At which biaxial strain in the (001) plane does the mean nearest-neighbour distance of Al2TlAsC (P4mm) equal 2.290 Å, within 0.001 Å? PBEsol calculations in Quantum ESPRESSO 7.5 are used to answer this. Runs are available at 0, +1, +2 and +3 % and at no intermediate or further settings.

At 0 %, the first calculation gives 2.262 Å. It is known that stretching a crystal usually moves its atoms apart. With the current value too low, this points to +1 % as the next setting. The run gave 2.271 Å. From the last two runs, a linear estimate gives roughly +3.1 %. The next run is therefore at +3 %, the nearest possible setting, and gives 2.289 Å. Since this is close enough to 2.290 Å, the search is complete.